We search for the biaxial strain in the (0001) plane that brings the volume per atom of VSnSe2S2 (P3m1) to 21.730 Å³ ± 0.030 Å³, using PBE+D3(BJ) in GPAW. The accessible settings are limited to 0, +0.75, +1.5 and +2.25 %.

At 0 %, the first calculation yields 21.244 Å³. The current value is too low. It is known that stretching a crystal usually gives it more volume. Accordingly, +1.5 % comes next and yields 21.632 Å³. The change was in the right direction but too small, so the next run is at +2.25 %. It gives 21.783 Å³. The search ends without a match. The results at +1.5 % and +2.25 %, which are neighbours among the available settings, bracket 21.730 Å³, yet both fall outside the tolerance. +2.25 % comes closest, at 21.783 Å³. Linear interpolation puts the target near +1.99 %.